Search across crystals that contain silicon for a given mean nearest-neighbour distance

This workflow searches 12 crystals that contain silicon for a mean nearest-neighbour distance of 2.3747 Å, accepting results within 0.0300 Å. Each candidate is calculated in turn with LDA in VASP.

The candidates, with their known values of mean atomic mass, are as follows.

```
candidate     structure  mean atomic mass (u)
ZrHfCo4SiGe3       Amm2                  75.1
MgSiN2            I-42d                  20.1
Ca4SiI2Br2        P-42m                  66.9
Co4PtRuSi6        I-42m                  58.4
Ta2Nb2SiC3          R3m                  76.5
Hf3SiO8            Immm                  57.6
PdSi          rock salt                  67.3
HfWSiGeO8           P-1                  49.3
Ni2Pt2Si3Ge          Pm                  83.1
Si5Sn            P2_1/m                  43.2
SnSiO4             Ima2                  35.1
SiSn               Pmma                  73.4
```

In earlier results for crystals that contain silicon, crystals whose mean atomic mass is higher mostly have a mean nearest-neighbour distance that is larger as well. This trend steers the search.

The calculation for Ca4SiI2Br2, the first candidate, yields a mean nearest-neighbour distance of 2.9352 Å. As the value exceeds the target, a crystal with a lower mean atomic mass is chosen next. This is Si5Sn, at 43.2 u, and the result is 2.3720 Å. That matches the target within the tolerance, and the search stops.